The question is which of 12 crystals that contain bismuth has a band gap of 2.6 eV, within 0.1 eV. The band gap is calculated for one candidate at a time with HSE06@PBE in GPAW. The geometries on which these values rest were obtained by relaxation with PBE+D3(BJ).

Known values of the mean atomic mass for the candidates are as follows.

```
candidate           mean atomic mass (u)
Bi3SbTe3S3 (Pm)                      123
AuBiAsBr (R3m)                       140
AuBiAsI (R3m)                        152
BiTeCl (P6_3mc)                      124
BiSBr (Pnma)                         107
InBiSe3 (C2/m)                       112
BiPF10 (P-1)                          36
Bi4Sb4Te5SeS6 (Pm)                   112
Bi2BrClO2 (Imma)                      94
BiSbTe3 (P2_1/m)                     143
BiBr3 (P-31m)                        112
CdBiClO2 (P2_1/m)                     78
```

Among crystals that contain bismuth, a higher mean atomic mass has mostly gone with a smaller band gap in earlier results, and the choice is made accordingly. Starting with AuBiAsBr, one obtains 0.9 eV. Since the value is too low, the search moves to a lower mean atomic mass and takes BiSBr (107 u), which yields 2.6 eV. This is the crystal that was looked for, and the search stops here.